From a set of 12 crystals that contain phosphorus, a crystal with a basal-plane lattice thermal conductivity at 300 K of 43.1 W/(m K) is sought, with a tolerance of 1.0 W/(m K). The basal-plane lattice thermal conductivity at 300 K is computed for one candidate at a time using PBEsol in the unnamed code. Earlier calculations provide the Debye temperature for every candidate, as summarised in the following table.

| candidate | elastic Debye temperature (K) |
|---|---|
| In7Sb2As4P (R3m) | 221.2 |
| In5SbAs3P (R3m) | 229.6 |
| In4SbAsP2 (I-42m) | 245.4 |
| Al2Ga4Sb3P3 (P3m1) | 322.2 |
| Ga6SbP5 (P3m1) | 365.1 |
| Al3AsP2 (P-4m2) | 468.8 |
| In6As5P (P3m1) | 242.2 |
| In3SbAsP (P3m1) | 229.4 |
| Ga3In2P5 (R3m) | 360.9 |
| GaIn6P7 (R3m) | 306.2 |
| Ga7Sb2As2P3 (R3m) | 332.1 |
| In2AsP (I-42d) | 263.4 |

In earlier results for crystals that contain phosphorus, those with a higher Debye temperature have mostly shown a higher basal-plane lattice thermal conductivity at 300 K. The search makes use of this relation when selecting candidates.

The first calculation is carried out for Ga7Sb2As2P3 and yields a basal-plane lattice thermal conductivity at 300 K of 17.4 W/(m K).

As the result is too low, a candidate with a higher Debye temperature is taken next. For Ga6SbP5 (365.1 K), the calculation gives 29.0 W/(m K).

This is too low, so a crystal with a higher Debye temperature is chosen next: Al3AsP2, with a Debye temperature of 468.8 K. It gives 43.4 W/(m K).

The calculation for Al3AsP2 yields 43.4 W/(m K), which is within the tolerance. This concludes the search after three runs.